Search over pressure for the band gap of H4C8N (P-1)

H4C8N (P-1): the pressure that gives a band gap of 1.30 eV within 0.01 eV is sought. Each run uses LDA in SIESTA. The crystal structures used here had been relaxed with HSE06+D3. Runs are possible only at 0, 0.5, 1, 1.5 and 2 GPa.

Run 1: 0 GPa, result 1.50 eV. Run one sat at the edge of the available settings and came out too high. With one side left to search, 1 GPa is next. Result: 1.38 eV. Drawing a line through the last two results gives about 1.67 GPa. At 1.5 GPa the result is 1.34 eV. A straight line through the last two runs reaches the target near 2.00 GPa. Nearest available setting 2 GPa gives 1.29 eV. This result is close enough to 1.30 eV, and the search ends.

The table gives all runs described here, in chronological order.

| pressure (GPa) | band gap (eV) |
|---|---|
| 0 | 1.50 |
| 1 | 1.38 |
| 1.5 | 1.34 |
| 2 | 1.29 |